### Matching a set mean nearest-neighbour distance within a group of crystals of space group P-1

Which of 12 crystals of space group P-1 has a mean nearest-neighbour distance of 2.536 Å, within 0.040 Å? We calculate the mean nearest-neighbour distance for one candidate at a time. Each run uses PET-MAD-S 1.6 in UPET.

The following table gives the known mean atomic mass of every candidate.

| candidate | mean atomic mass (u) |
|---|---|
| AgGeF6 | 36.81 |
| Hf2NbVN4 | 69.61 |
| ScInN2 | 46.95 |
| AlCuPt2F12 | 44.29 |
| TaNbMo2As4 | 95.68 |
| AlAgPt2F12 | 47.06 |
| LuNb4AgO12 | 47.03 |
| AlAuPt2F12 | 52.63 |
| HfPt8Mo | 183.51 |
| Ca4Zr3HfTe12 | 107.18 |
| TaVCdO6 | 48.92 |
| CsKAs2F12 | 34.36 |

The choice is guided by earlier results for crystals of space group P-1. In those, the mean atomic mass and the mean nearest-neighbour distance mostly increase together. A higher mean atomic mass therefore points to a larger mean nearest-neighbour distance.

We start with ScInN2. The result is 2.259 Å. The last result is too low. We therefore try Hf2NbVN4, whose mean atomic mass of 69.61 u is higher. This gives 2.137 Å. Hf2NbVN4 did not behave as the rule of thumb predicts. Its result moved away from the target. The mean atomic mass is only a rough guide. We go on. We are below the target. Next is TaNbMo2As4, with a higher mean atomic mass of 95.68 u. Its result is 2.547 Å. This crystal meets the tolerance. The search ends after three runs.